The question is at which biaxial strain in the (0001) plane the maximum zone-centre phonon frequency without LO shift of GaAlN2 (P3m1) reaches 701 cm⁻¹, to within 1 cm⁻¹. We answer it by calculation with PET-OMAD-S in UPET. The calculations are limited to a fixed set of settings, namely -2.4, -1.6, -0.8 and 0 %, and no values in between are available.

The first run, at 0 %, gives 692 cm⁻¹.
The first run used a setting at one end of the available range, and its value came out too low. Only settings on one side remain, so the next run uses −1.6 %. It gives 703 cm⁻¹.
The target is enclosed by the runs at −1.6 % and 0 %. A run at −0.8 %, between the two, gives 697 cm⁻¹.
Here the search ends without a match. The settings −1.6 % and −0.8 % are neighbours, and the target of 701 cm⁻¹ falls between their results, but neither result lies within the tolerance. The closer of the two is −1.6 %, at 703 cm⁻¹. A straight line between the two results would reach the target at about −1.33 %.